Search for a specified longitudinal speed of sound in crystals of three elements

Which of 14 crystals of three elements has a longitudinal speed of sound of 2.3 km/s, within 0.2 km/s? We answer this by calculating the longitudinal speed of sound of one candidate after another with PET-OMat-S in UPET 0.3.1. Earlier calculations provide the mean nearest-neighbour distance of each candidate, listed as follows.

```
candidate     structure  mean nearest-neighbour distance (Å)
Al2GaTe3           C2/m                                2.866
K2NiAs2            Cmcm                                2.769
Ti3CN2             Immm                                2.131
CsBaBr3            Pnma                                3.325
Al2SbAs            Pmm2                                2.548
MgNi2Sn         Heusler                                2.670
Co2NiRu           P-6m2                                2.498
Co4Ni2Ru             Cm                                2.473
NiPtW2             Pmm2                                2.706
Ti2AlCu            Pmmm                                2.615
FeCoB2             Amm2                                1.968
TaCoSn     half-Heusler                                2.582
TiV2Fe3           P-3m1                                2.484
Gd3AlGe           Pm-3m                                2.932
```

The choice of candidates follows a trend from earlier results for crystals of three elements: a larger mean nearest-neighbour distance mostly comes with a lower longitudinal speed of sound. We start with FeCoB2, which gives 8.1 km/s. Being above the target, the result calls for a larger mean nearest-neighbour distance. The next candidate, Gd3AlGe at 2.932 Å, gives 4.6 km/s. This is above the target, so a crystal with a larger mean nearest-neighbour distance is next: CsBaBr3, with 3.325 Å. It gives 2.4 km/s. It is the crystal that was looked for, and the search ends here.